**Search for a target minimum direct gap among films with (101) faces**

The target was a minimum direct gap of 1.9 eV, within 0.1 eV, and the candidates were 10 films with (101) faces. I calculated them one at a time with r2SCAN in VASP.

I started from the mean nearest-neighbour distance values that earlier calculations had produced for the candidates:

```
candidate      crystal structure    film  mean nearest-neighbour distance (Å)
MgF2(101)                 rutile   7.7 Å                                 1.94
TlSe(101)                 I4/mcm   5.4 Å                                 2.80
Na4SeS(101)               P4/mmm  11.5 Å                                 2.83
NaReO4(101)               I4_1/a   9.8 Å                                 1.85
TlS(101)                  I4/mcm  10.2 Å                                 2.62
SnO2(101)                 rutile   8.0 Å                                 2.03
NaMgSb(101)               P4/nmm  11.8 Å                                 2.94
ZnIn2Se4(101)              I-42m   5.1 Å                                 2.53
CaWO4(101)                I4_1/a   9.5 Å                                 1.89
GeO2(101)                 rutile   4.8 Å                                 1.74
```

For films with (101) faces, a larger mean nearest-neighbour distance had mostly gone with a smaller minimum direct gap in earlier results. I chose candidates with that in mind. My first pick was TlSe(101), with a result of 1.2 eV. Since the value was too low, I went for TlS(101), with a smaller mean nearest-neighbour distance of 2.62 Å. It came out at 1.5 eV. That was too low, so I took a crystal with a smaller mean nearest-neighbour distance next: ZnIn2Se4(101), with a mean nearest-neighbour distance of 2.53 Å. It gave 1.9 eV. That matched the target of 1.9 eV within the tolerance, which made this crystal the answer.